Screening crystals of space group I-42m for a target band gap

The task is to identify which of 10 crystals of space group I-42m has a band gap of 1.01 eV, within 0.10 eV. The band gap is calculated with mBJ in VASP, one candidate at a time. All structures were first relaxed using PBEsol, and the present calculations were performed on these relaxed structures. As a basis for the selection, the table lists the previously known mean atomic mass of each candidate.

| candidate | mean atomic mass (u) |
|---|---|
| K2HgSnTe4 | 113 |
| Cs2HgSnTe4 | 137 |
| ZrHf3O8 | 63 |
| CdCu2SnSe4 | 84 |
| CsLaSn2O6 | 61 |
| HfTiGe2O8 | 42 |
| HfTiSn2O8 | 49 |
| Cu2HgSnSe4 | 95 |
| KYSn2O6 | 46 |
| Rb2HgSnTe4 | 125 |

Among crystals of space group I-42m, a higher mean atomic mass has in earlier results mostly gone with a smaller band gap, and the selection is guided accordingly.

The search begins with ZrHf3O8, which gives 5.73 eV.

As the result exceeds the target, the next candidate should have a higher mean atomic mass. Cs2HgSnTe4, at 137 u, is chosen and yields 1.08 eV.

Accordingly, this is the crystal sought, and the search is concluded.